The aim is to find, among 10 crystals that contain oxygen, one with a mean nearest-neighbour distance of 2.79 Å, within 0.04 Å. Candidates are calculated one by one with HSE06 in the unnamed plane-wave code.

Candidates with their known mean atomic mass:

| candidate | structure | mean atomic mass (u) |
|---|---|---|
| K5Li3O4 | P-43m | 23 |
| Y4Cu4SeS3O4 | I4mm | 53 |
| Mg2VO3 | Immm | 25 |
| Ba3MoO6 | C2/m | 60 |
| BaSr3Sb2O | I4mm | 94 |
| La2NiO4 | I4/mmm | 57 |
| Y3GaO | Pm-3m | 70 |
| GdGa3O6 | C2/m | 46 |
| Mn2As2O7 | C2/m | 34 |
| TaGaO4 | P2/c | 52 |

For crystals that contain oxygen, earlier results link a higher mean atomic mass to a larger mean nearest-neighbour distance in most cases, which helps pick the next candidate.

The search starts with Y4Cu4SeS3O4, which gives 2.32 Å. Too low. Next comes Y3GaO, with a higher mean atomic mass of 70 u. Result: 2.54 Å. The last two results, joined by a straight line, reach the target at a mean atomic mass of about 89 u. Of those left, BaSr3Sb2O (94 u) is closest. It gives 2.91 Å. The search for 2.79 Å ends without a match. Results so far and the search rule point to a mean atomic mass between 70 u and 94 u. None of the remaining candidates lies there. Of all three runs, the one for BaSr3Sb2O came closest, at 2.91 Å.